Which of 14 crystals that contain niobium has a volume per atom of 31.14 Å³, within 0.70 Å³? We answer this by calculating the volume per atom of one candidate after another with PET-OMAD-S in UPET. Below, each candidate is listed with its known mean atomic mass.

```
candidate          mean atomic mass (u)
NbV3C4 (Pm-3m)                    36.72
NbAg3Te2S2 (Cmm2)                 91.98
NbBiAs2I2 (Imm2)                 117.59
Hf2TiNbSi4 (Pmmm)                 76.26
Nb2CuRu (P4/mmm)                  87.61
TaNbMo2As8 (P1)                   88.76
HfNbCN (R3m)                      74.35
Ti2TaNbSi4 (Pmmm)                 60.24
Nb5Si3 (P6_3/mcm)                 68.60
NbSi3C4 (P3m1)                    28.15
NbMoN2 (P-3m1)                    54.22
Nb3Si (Pm-3n)                     76.70
Nb6WC2O5 (P3m1)                   60.38
HfNbAlN3 (P3m1)                   56.73
```

Earlier results for crystals that contain niobium link a higher mean atomic mass to a larger volume per atom in most cases, and the candidates are chosen accordingly. The first candidate is HfNbAlN3, with a calculated volume per atom of 10.18 Å³. This is below the target, so a crystal with a higher mean atomic mass is next: NbBiAs2I2, with 117.59 u. It gives 30.97 Å³. It is the crystal that was looked for, and the search ends here.